Runs with revTPSS in VASP were used to locate the pressure at which the lattice parameter c of MoSi2 (I4/mmm) equals 7.7921 Å to within 0.0050 Å. Only 0, 3, 6 and 12 GPa are available as settings for the runs.

The first run is at 0 GPa and gives 7.8335 Å. So far the value is too high. The next setting follows from the fact that pressure usually shortens the lattice parameters, which points to 3 GPa. Its result is 7.8042 Å. The last step went the right way but not far enough, so the next run is at 6 GPa, further along. It gives 7.7767 Å. Neither 3 GPa nor 6 GPa gets within the tolerance of the target value 7.7921 Å, although the target lies between their results and no setting lies between them. 3 GPa is nearer, at 7.8042 Å. Linear interpolation between the two gives about 4.3 GPa.